### Finding the biaxial strain in the (0001) plane that gives ZrHfTiN3 (P3m1) a chosen strain normal to the plane

For ZrHfTiN3 (P3m1), the question is at which biaxial strain in the (0001) plane the strain normal to the plane reaches −0.607 %, within 0.100 %. Calculations with PBEsol in SIESTA answer it one run at a time. Only the following settings can be computed: -1.6, -0.8, +0.8 and +1.6 %.

The search opens at +1.6 %, with a result of −1.234 %.

With the current result too low, physics offers a clear hint: a crystal that is stretched in a plane usually gets thinner across it. Following that hint, the search moves to +0.8 %, which gives −0.625 %.

This result is within the tolerance, which brings the search to an end.